# Determination of the biaxial strain in the (0001) plane that sets the volume per atom of SiGe (P-3m1)

At which biaxial strain in the (0001) plane does the volume per atom of SiGe (P-3m1) come to 21.774 Å³, to within 0.080 Å³? Calculations with Tersoff in LAMMPS are used to find out. Settings other than 0, +1.5, +3 and +4.5 % cannot be run.

Run 1 at 0 % gives 21.271 Å³. The last value is too low. Because stretching a crystal usually gives it more volume, the search moves to +3 %. The result there is 22.288 Å³.

A straight line through the last two points meets the target at about +1.5 %, so the next run is at +1.5 %, the nearest available setting. It gives 21.773 Å³. This meets the target of 21.774 Å³ within the tolerance, and the search stops here.

The runs described above are listed below in the order in which they were performed.

| strain (%) | volume per atom (Å³) |
|---|---|
| 0 | 21.271 |
| 3 | 22.288 |
| 1.5 | 21.773 |